We have been determining, by calculation with SevenNet-l3i5+D3(BJ) in SevenNet 0.13.0, which biaxial strain in the (0001) plane gives GaInS3 (R3c) a density of 4.59 g/cm³ to within 0.02 g/cm³. Only the settings -3, -1.5, 0, +1.5 and +3 % were available for runs, and no values between them have been computed.

Our starting point was +3 %, where the calculation gave 4.42 g/cm³. Since stretching a crystal usually lowers its density, and the value found so far was too low, the search shifted to +1.5 %, where the result was 4.51 g/cm³. The last two runs, joined by a straight line, point to about +0.2 %. At 0 %, the nearest setting we could use, the calculation gave 4.59 g/cm³. The result matches the target of 4.59 g/cm³ within the tolerance, and with three runs made the search was finished.